The task is to find, among 12 crystals of space group I2_12_12_1, one with a band gap of 1.426 eV (within 0.060 eV). Candidates are calculated one by one using LDA in CP2K. Here is the mean nearest-neighbour distance of each candidate, from earlier calculations.

| candidate | mean nearest-neighbour distance (Å) |
|---|---|
| PNO | 1.5734 |
| GeSeS | 2.2605 |
| Zn2HgTe3 | 2.6780 |
| MgPbAsP | 2.5575 |
| GaAgTeS | 2.4278 |
| SiGe | 2.3567 |
| CdGeAsP | 2.4005 |
| AlAgSeS | 2.3419 |
| MgSnAsP | 2.5279 |
| GaAgSeS | 2.3625 |
| MgGeAsP | 2.3954 |
| InAgSeS | 2.5001 |

In earlier results for crystals of space group I2_12_12_1, the band gap was mostly smaller where the mean nearest-neighbour distance was larger. This helps decide which candidate to try. For MgSnAsP, the first candidate, the calculation gives 0.987 eV. The last result sits below the target. Next comes CdGeAsP, with its smaller mean nearest-neighbour distance of 2.4005 Å, and it gives 0.349 eV. With CdGeAsP the result moved further from the target, so the mean nearest-neighbour distance is only a rough guide. We continue. Since the result is too low, we turn to GeSeS, which has a smaller mean nearest-neighbour distance (2.2605 Å). It gives 1.433 eV. That fits the target of 1.426 eV. The crystal is found after three runs.